To find the share of Cu replaced by Zn at which CuBS2 (I-42d) has a maximum gap near the Fermi level of 1.708 eV (within 0.010 eV), I ran r2SCAN+D4 calculations in the unnamed plane-wave code. The set of possible settings is fixed: 0, 6.25, 10 and 25 %.

The first run is at 6.25 % and gives 1.877 eV. Too high, and one result says nothing about the direction. The next run, at 25 %, gives 1.702 eV. The value is acceptably close to 1.708 eV, so no further runs are needed. The runs, interpolated, place exactly 1.708 eV at around 24.36 %.